With PW91 in ABINIT 10.8.3, 12 crystals of three elements are calculated one at a time until a band gap within 0.080 eV of 2.196 eV is found. No relaxation was performed at this stage. The structures had already been relaxed with r2SCAN.

Known mean atomic mass of the candidates:

```json
[
  {"candidate": "K2PtBr6", "structure": "Fm-3m", "mean atomic mass (u)": 83.6},
  {"candidate": "Cs2TiCl6", "structure": "Fm-3m", "mean atomic mass (u)": 58.5},
  {"candidate": "Ge2SnS6", "structure": "C2", "mean atomic mass (u)": 50.7},
  {"candidate": "BiSI", "structure": "Pnma", "mean atomic mass (u)": 122.6},
  {"candidate": "NaAgCl2", "structure": "P3m1", "mean atomic mass (u)": 50.4},
  {"candidate": "Na3YBr6", "structure": "Fm-3m", "mean atomic mass (u)": 63.7},
  {"candidate": "NaNbO3", "structure": "Amm2", "mean atomic mass (u)": 32.8},
  {"candidate": "HfSiO4", "structure": "F-43m", "mean atomic mass (u)": 45.1},
  {"candidate": "Nb2WMo2", "structure": "Fmm2", "mean atomic mass (u)": 112.3},
  {"candidate": "NaAgCl2", "structure": "R-3m", "mean atomic mass (u)": 50.4},
  {"candidate": "Y3InN4", "structure": "C2/m", "mean atomic mass (u)": 54.7},
  {"candidate": "RbBS3", "structure": "P2_1/c", "mean atomic mass (u)": 38.5}
]
```

Among crystals of three elements, earlier calculations indicate that a higher mean atomic mass usually goes with a smaller band gap, and the search is guided accordingly. K2PtBr6 is calculated first, giving a band gap of 1.066 eV. The result falls short of the target. The next candidate therefore has a lower mean atomic mass: Cs2TiCl6 (58.5 u), which gives 2.262 eV. The result matches the target of 2.196 eV, so this crystal is the one looked for, found after two runs.